**Finding a crystal with a given elastic constant C12 among crystals that contain indium**

The aim is to find, among 11 crystals that contain indium, one with an elastic constant C12 of 24 GPa, within a tolerance of 3 GPa. The calculations use PET-OMAD-S in UPET 0.3.1 and are done one candidate at a time.

For each candidate, the volume per atom from earlier calculations is as follows.

| candidate | volume per atom (Å³) |
|---|---|
| In2BiAs (I-42d) | 32.662 |
| Ga3InN4 (I4/mmm) | 10.312 |
| In8SbAs4P3 (R3m) | 27.890 |
| Sc2InN3 (P-3m1) | 11.612 |
| In3Os (P4_2/mnm) | 22.248 |
| In2AgSn2 (I4/mmm) | 23.841 |
| GaIn2As2P (P3m1) | 25.451 |
| GaIn2Sb2P (I-4m2) | 29.327 |
| GaInCu2S4 (I-42m) | 19.456 |
| In5As3P2 (R3m) | 27.080 |
| Al3In2As2P3 (R3m) | 23.346 |

We rely on a trend seen in earlier results for crystals that contain indium. Those with a larger volume per atom mostly have a lower elastic constant C12. The search begins with In5As3P2, and the result is 39 GPa. The result lies above the target, so the search moves to a larger volume per atom. GaIn2Sb2P, at 29.327 Å³, gives 22 GPa. This crystal is the one the search was for. It took two runs to find it.